Which share of Ge replaced by Si gives AlGaGeO5 (Pc) a lattice parameter a of 5.7279 Å, within 0.0060 Å, is determined here by calculations with MACE-MPA-0 in MACE. Runs could be performed at 0, 25, 50, 75 and 100 % and at no other settings.

A first calculation at 100 % gives 5.7056 Å.

With the first run placed at the extreme end of the range and its result too low, the search could only move in one direction. 75 % was therefore tried next, giving 5.7256 Å. The result falls within the tolerance, which concluded the search.